Locating the pressure at which MgGeO3 (I4/mcm) attains a prescribed density

For MgGeO3 (I4/mcm), the aim is to find the pressure at which the density comes to 4.986 g/cm³ within 0.010 g/cm³. Calculations with SevenNet-l3i5, carried out in SevenNet 0.13.0, settle the matter. At our disposal are runs at the settings 0, 2.5, 5, 7.5 and 10 GPa and at no others, and it is within this set that the answer has to be found.

At 0 GPa, the starting point, the result is 4.862 g/cm³. It is known that pressure raises the density. With the current value too low, this fixes the side on which the search must continue, and the run with 5 GPa returned 4.988 g/cm³. This lies within the tolerance, and the search ends here. The setting that gives exactly 4.986 g/cm³ lies, by interpolation between the runs, at about 4.92 GPa.